To find the thickness of a film with (110) faces at which the band gap of HgTe (zinc blende) is 0.59 eV, within 0.01 eV, I ran a series of calculations with r2SCAN in VASP 6.6.1. Runs are possible only at 6.9, 9.2, 11.5 and 13.8 Å, so that is the set of settings to choose from.

The first run, at 6.9 Å, gave 0.98 eV. With the first run at the very end of the range and its value too high, there was just one direction left to go. 11.5 Å came next and gave 0.61 eV. This was in the right direction but still short, so I continued to 13.8 Å and got 0.59 eV. Since this lies within the tolerance, the search was complete after three runs.

Here are all the runs I just described, in the order I made them:

```
thickness (Å)  band gap (eV)
6.9                     0.98
11.5                    0.61
13.8                    0.59
```